# Adjusting the strain along [0001] under uniaxial stress to bring Co2NiSi6 (P-3m1) to a target volume per atom

Search for the strain along [0001] under uniaxial stress that brings the volume per atom of Co2NiSi6 (P-3m1) to 13.22 Å³, within 0.01 Å³, using MACE-MPA-0 calculations in MACE. Calculations are limited to the settings -2.4, -1.2, 0, +1.2 and +2.4 %.

Began at 0 % and got 13.08 Å³.

+1.2 % next, because the value is too low and stretching a crystal usually gives it more volume. Result: 13.15 Å³.

Drawing a straight line through the last two points puts the target near +2.4 %. The closest setting on offer is +2.4 %. Result: 13.22 Å³.

The run at +2.4 %, with 13.22 Å³, is close enough to 13.22 Å³. Total: three runs.